This search looks for the biaxial strain in the (001) plane at which the minimum optical phonon frequency of ZnS (zinc blende) equals 280 cm⁻¹, to within 1 cm⁻¹. All runs are done with PBEsol in GPAW. Only -1, -0.5, +0.5 and +1 % are possible as settings for the runs.

The search starts at +1 %. The result is 276 cm⁻¹. The first result, from a setting at the edge of the range, falls short of the target. What is left lies on one side of that setting. The run with +0.5 % follows, and its result is 279 cm⁻¹. That lies within the tolerance around the target of 280 cm⁻¹. The search stops here.